**TiCoSb (half-Heusler): the biaxial strain in the (001) plane that gives the wanted minimum direct gap**

For TiCoSb (half-Heusler), the biaxial strain in the (001) plane giving a minimum direct gap of 1.765 eV (within 0.008 eV) is determined by a series of LDA runs in SIESTA 5.4.2. Calculations are available for 0, +0.8, +1.6 and +2.4 % only.

A first run at 0 % gives 1.852 eV.

The first run was made at the extreme setting and gave a value that is too high, so only settings on one side remain. The next run, at +0.8 %, gives 1.806 eV.

From the last two runs, a straight line suggests about +1.51 %. The closest setting available is +1.6 %, which yields 1.764 eV.

The target of 1.765 eV is met within the tolerance, and the search is stopped.